## Finding the strain along [010] under uniaxial stress at which MgZnHgTe3 (Imm2) reaches a target uniaxial stress

The task is to find the strain along [010] under uniaxial stress at which MgZnHgTe3 (Imm2) has a uniaxial stress of -0.9 GPa, to within 0.1 GPa. Calculations with PBEsol, performed in GPAW 26.7.0, provide the answer. Only the settings -2, -1, +1 and +2 % can be used in the calculations.

At +2 %, the calculation yields 0.9 GPa. The value obtained so far is too high. Since more stretching needs more tensile stress, the next run uses +1 %, which gives 0.4 GPa.

From the last two runs, a linear estimate gives about -1.6 %. The next run is made at -2 %, the setting closest to it, with the result -0.9 GPa. With this value the target of -0.9 GPa is met within the tolerance, and the search is finished.

The runs described in this section are listed below in chronological order.

```
strain (%)  uniaxial stress (GPa)
2                             0.9
1                             0.4
-2                           -0.9
```